Which biaxial strain in the (001) plane gives Zr2HfTiO8 (C222) a density of 5.52 g/cm³, within 0.01 g/cm³? Calculations with PET-OMAD-S in UPET will tell us. The runs available to us cover 0, +1, +2 and +3 %, and nothing in between.

Our first run is at 0 %, and it returns 5.56 g/cm³. With the value too high, and given that stretching a crystal usually lowers its density, the next setting to try is +2 %. It gives 5.48 g/cm³. From a linear estimate based on the last two runs, the target should be near +1.0 %, so the next run is at +1 %, the nearest available, giving 5.52 g/cm³. Close enough to 5.52 g/cm³, and the search ends after three runs.